**Finding the biaxial strain in the (001) plane that gave HfTiO4 (C2/m) a set minimum direct gap**

Calculations with B3LYP+D3(BJ)-ATM in the unnamed plane-wave code were used to find the biaxial strain in the (001) plane that brought the minimum direct gap of HfTiO4 (C2/m) to 5.009 eV, within 0.020 eV. Geometry: relaxed with PBEsol prior to the calculations recorded here. Settings available for the runs: 0, +1.5, +3 and +4.5 %. Nothing in between could be run.

Started at 0 %. Result: 5.401 eV. The first run had used a setting at one end of the range, and its result was too high. Only settings on one side were left, so +1.5 % came next. It gave 5.270 eV. From a straight line through the last two points, the target lay at about +4.5 %. At +4.5 %, the nearest available setting, the result was 5.014 eV. This result was close enough to the target of 5.009 eV, within the tolerance, and the search was finished.